For GaIn4As5 (Imm2), I want to know at which share of As replaced by Sb the lattice parameter b equals 21.0726 Å to within 0.0700 Å. I run CP2K 2026.2 with LDA at a series of settings to find out. For this question I am limited to the settings 0, 40, 60, 80 and 100 %, and I cannot place runs between them.

I started at 60 %, which gives 22.0168 Å. The result lies above the target. To find out which way to go, I added a run at 100 %, with a result of 22.5722 Å. Since the result moved away from the target, I reversed direction to 0 %. There the value is 21.0898 Å. This is within the tolerance, so I stopped the search after three runs.